There are 13 crystals of space group Pmn2_1 that contain germanium to choose from. We look for one with a density of 8.09 g/cm³, within 0.30 g/cm³. The density is calculated with r2SCAN in VASP, one candidate at a time.

We already have the mean atomic mass of each candidate. The table shows these values.

| candidate | mean atomic mass (u) |
|---|---|
| PtIrSiGe | 122 |
| CoNiSiGe | 55 |
| Ni4SiGe3 | 60 |
| SiGe2 | 58 |
| Fe4Co2SiGe | 55 |
| NiPtGe2 | 100 |
| TiNiSiGe | 52 |
| TiNiGePb | 97 |
| HfPtGe2 | 130 |
| ZnCu2GeSe2S2 | 61 |
| CoNiGe2 | 66 |
| TiPtSiGe | 86 |
| TiPdSiGe | 64 |

The choice is guided by earlier results for crystals of space group Pmn2_1 that contain germanium. In those, the mean atomic mass and the density mostly increase together. A higher mean atomic mass therefore points to a higher density. The first candidate is TiPdSiGe. Its density comes out as 6.99 g/cm³. This is too low. So we pick a crystal with a higher mean atomic mass: CoNiGe2, with 66 u. It gives 8.36 g/cm³. This is the crystal we were looking for. The search stops here.